Target: a density of 3.14 g/cm³ (tolerance 0.01 g/cm³) for Na3CuO3 (P4_2/mnm), adjusted through the biaxial strain in the (110) plane. Method: PBEsol, VASP. Calculations are available only at -1.5, -0.75, 0, +0.75 and +1.5 %.

A first run was made at 0 %. It gives 3.22 g/cm³.

The value obtained so far is too high, and stretching a crystal usually lowers its density. The search therefore moved to +0.75 %, where the result is 3.18 g/cm³.

A straight line through the last two runs reaches the target at about +1.50 %. The nearest available setting is +1.5 %, which gives 3.15 g/cm³.

The deviation from the target of 3.14 g/cm³ is within the tolerance, and the search ends after three runs.